We look for a band gap of 0.866 eV, within 0.200 eV, among 15 crystals that contain calcium. Each candidate is calculated in turn with r2SCAN+rVV10 in VASP 6.6.1. These values rest on structures relaxed earlier with r2SCAN. Below, the candidates are listed with their known mean atomic masses.

<table>
<tr><th>candidate</th><th>structure</th><th>mean atomic mass (u)</th></tr>
<tr><td>Ca4SnBi</td><td>P4mm</td><td>81.3</td></tr>
<tr><td>Ca2NF</td><td>P-3m1</td><td>28.3</td></tr>
<tr><td>BaCaTa2O6</td><td>P4/mmm</td><td>63.5</td></tr>
<tr><td>CaMgO2</td><td>Pmmn</td><td>24.1</td></tr>
<tr><td>SrCaHf2O6</td><td>I-42m</td><td>58.1</td></tr>
<tr><td>Ca4AlBi</td><td>P4mm</td><td>66.0</td></tr>
<tr><td>SrCaPb6</td><td>P4/mmm</td><td>171.4</td></tr>
<tr><td>Ca4InBi</td><td>P4mm</td><td>80.7</td></tr>
<tr><td>Ca2SiO4</td><td>I4/mmm</td><td>24.6</td></tr>
<tr><td>CaAg2SiO4</td><td>I-42m</td><td>43.5</td></tr>
<tr><td>CaInBr3</td><td>Pnma</td><td>78.9</td></tr>
<tr><td>SrCaZr2O6</td><td>I-42m</td><td>40.6</td></tr>
<tr><td>CaSn2PbO6</td><td>P4/mmm</td><td>58.1</td></tr>
<tr><td>Ca2SnPbO6</td><td>Fm-3m</td><td>50.2</td></tr>
<tr><td>SrCaZr2O6</td><td>P4mm</td><td>40.6</td></tr>
</table>

Earlier results for crystals that contain calcium show that those with a higher mean atomic mass mostly have a smaller band gap. This guides the choice of the next candidate.

The first candidate is SrCaZr2O6 (P4mm), with a band gap of 3.812 eV.

Above the target. Next is Ca4SnBi, with a mean atomic mass of 81.3 u, which is higher. The calculation gives 0.000 eV.

A straight line through the last two results puts the target at a mean atomic mass of about 72.1 u. Of the crystals left, Ca4AlBi comes nearest, at 66.0 u, and gives 0.000 eV.

Too low, so a lower mean atomic mass is wanted next. Ca2SnPbO6, with 50.2 u, gives 0.832 eV.

Since this lies within the tolerance, the search ends with this crystal.